**Target mean nearest-neighbour distance for NbWMo2S8 (P3m1): a scan over biaxial strain in the (0001) plane**

The aim is to find the biaxial strain in the (0001) plane at which the mean nearest-neighbour distance of NbWMo2S8 (P3m1) reaches 2.4240 Å, within 0.0010 Å. Calculations with PBE+D3(BJ) in VASP 6.6.1 answer this. Calculations could be carried out at -1, 0, +1 and +2 % and at no other settings.

At 0 %, the calculation yields 2.4168 Å. The value obtained so far is too low. Since stretching a crystal usually moves its atoms apart, the search moves to +2 %. This run gives 2.4311 Å.

Fitting a straight line to the last two runs points to about +1.0 %. We take +1 % as the nearest option. The result is 2.4237 Å. The result is within the tolerance. No further runs are needed.